At what strain along [001] under uniaxial stress does the transverse strain of CoNi3Si8 (Cmmm) reach 1.1 %, within 0.1 %? Calculations with MACE-MPA-0 in MACE 0.3.16 answer this question. The available runs are limited to -3, -1.5, +1.5 and +3 %.

At +1.5 %, the calculation yields −0.5 %. The current value is too low. Since a crystal that is stretched in one direction usually shrinks across it, the setting should move accordingly. The next run uses −1.5 %. Its value is 0.5 %. By a linear estimate, the target lies at about −3.3 %. The closest setting we can use is −3 %, which gives 1.1 %. With this result the target is met within the tolerance. In total the search took three runs.